At which volume per atom does the pressure of Mg (Pm-3m) reach 2.1 GPa, within 0.2 GPa? Runs with BLYP in VASP answer this. Runs are restricted to 25.994, 27.175, 28.357, 29.538, 30.72, 31.901 and 33.083 Å³, and the search is confined to these settings.

Starting at 31.901 Å³, the result is -1.1 GPa. It is known that a smaller volume means a higher pressure. Because the current value is too low, the next run used 29.538 Å³ and obtained 0.0 GPa.

A straight line through the last two runs reaches the target at about 25.0 Å³. The nearest available setting, 25.994 Å³, gives 2.9 GPa. Drawing a straight line through the last two results puts the target near 27.0 Å³. The run at 27.175 Å³, the nearest setting, gives 1.7 GPa. No available setting meets the tolerance. The target of 2.1 GPa falls between the results of the adjacent settings 25.994 Å³ and 27.175 Å³, with 27.175 Å³ the closer at 1.7 GPa. By linear interpolation the target would be reached at about 26.8 Å³.